The lattice parameter a of BaPbPI (Pmm2) was to be brought to 4.2676 Å, within 0.0080 Å, by choice of the pressure. The runs used PBE in GPAW 26.7.0. Runs were possible only at the following settings: 0, 0.5, 1, 1.5 and 2 GPa.

The first run, at 0 GPa, gave 4.3915 Å.
So far the value had been too high. It is known that pressure usually shortens the lattice parameters. On that basis 1 GPa was chosen next, and it gave 4.3035 Å.
From the last two runs, a linear estimate pointed to about 1.41 GPa. At 1.5 GPa, the nearest setting available, the result was 4.2620 Å.
This was close enough to 4.2676 Å, and the search was closed after three runs.

All runs described above are listed below in the order in which they were made.

```
pressure (GPa),a (Å)
0,4.3915
1,4.3035
1.5,4.2620
```